**Finding the biaxial strain in the (001) plane that gives Sr2HfTiO6 (Amm2) a chosen band gap**

The aim is a band gap of 3.90 eV for Sr2HfTiO6 (Amm2), within 0.01 eV, and the setting to vary is the biaxial strain in the (001) plane. Each run is an HSE06 calculation in VASP. These values rest on structures that had already been relaxed, using r2SCAN rather than the present method. Runs are possible at -0.75, 0, +0.75 and +1.5 %, and at no other settings.

The first run, at +0.75 %, gives 3.95 eV.

So far the result is too high, but one point alone does not show the direction. At 0 % I obtain 4.00 eV.

A straight line through the last two runs reaches the target at about +1.50 %. The nearest setting available is +1.5 %, which gives 3.90 eV.

That is within the tolerance, so I stop here.